Which pressure brings the minimum direct gap of K2TaNbO6 (P4/mmm) to 1.929 eV? We accept anything within 0.009 eV. To find out, we run PBEsol in GPAW. Before these calculations, the crystal structures had been relaxed. The method for that was PBE. The catch is that runs exist for 0, 5, 10 and 15 GPa and for nothing in between.

First try: 0 GPa. That gives 1.864 eV. At the extreme setting used first, the computed value is too low. The remaining settings lie on a single side, and 5 GPa is taken next. It gives 1.929 eV. This meets the target 1.929 eV within the tolerance. No more runs are needed.